The volume per atom of Nb2Co2SiGe (P-4m2) as a function of strain along [001] under uniaxial stress

For Nb2Co2SiGe (P-4m2), we seek the strain along [001] under uniaxial stress that brings the volume per atom to 14.64 Å³, allowing a deviation of 0.02 Å³. The values come from VASP calculations with MS-PBEl. Calculations are available at -2.4, -1.2, 0, +1.2 and +2.4 % and at no other settings.

The search opens with a run at 0 %, which gives 14.82 Å³. The value so far is too high. Since stretching a crystal usually gives it more volume, the next setting is −1.2 %, which gives 14.74 Å³.

According to a straight line through the two most recent results, the target lies at about −2.7 %. Since the nearest setting available is −2.4 %, the next run is made there and gives 14.65 Å³. This lies within the tolerance of the target, and the search ends after three runs.